## Search for the biaxial strain in the (11-20) plane at which SiC (P6_3mc) reaches a given maximum zone-centre phonon frequency without LO shift

The search looks for the biaxial strain in the (11-20) plane that brings the maximum zone-centre phonon frequency without LO shift of SiC (P6_3mc) to 924.12 cm⁻¹ within 3.00 cm⁻¹, using PBEsol calculations in VASP 6.6.1. Runs are possible only at -1, 0, +1 and +2 %.

A first run at +2 % yields 864.95 cm⁻¹. The value from the first run, made at an end of the range, is too low. The settings left all lie on one side. The next run uses 0 % and yields 905.57 cm⁻¹. Drawing a straight line through the last two runs puts the target at about −0.9 %. The run at −1 %, nearest to it, gives 925.71 cm⁻¹. With this result inside the tolerance, the search for 924.12 cm⁻¹ is complete.